Setting the volume per atom of CsBaI3 (Pnma) by share of Cs replaced by Rb

At which share of Cs replaced by Rb does the volume per atom of CsBaI3 (Pnma) come to 48.04 Å³, within 0.10 Å³? Calculations with PET-MAD-S 1.6 in UPET 0.3.1 answer this. The set of permitted settings is 25, 50, 75 and 100 %. Runs outside this set are not possible.

A first calculation at 100 % returns 47.23 Å³. The first run used an end setting of the range and the result was too low. Only settings on one side remain. The next run uses 75 %, which gives 48.01 Å³. This is within tolerance of the target, and the search ends.